Goal: find the biaxial strain in the (001) plane that brings the volume per atom of Si2SnO6 (C222) to 16.89 Å³, give or take 0.02 Å³. Method: rigid-ion Morse, code: LAMMPS. Runs are possible only at -1.6, -0.8, 0, +0.8 and +1.6 %.

At 0 % the result is 16.81 Å³. Our last value was too low, and since stretching a crystal usually gives it more volume, we know where to look next. The run at +0.8 % gives 16.89 Å³. That is close enough to 16.89 Å³ to count, so the search ends after two runs.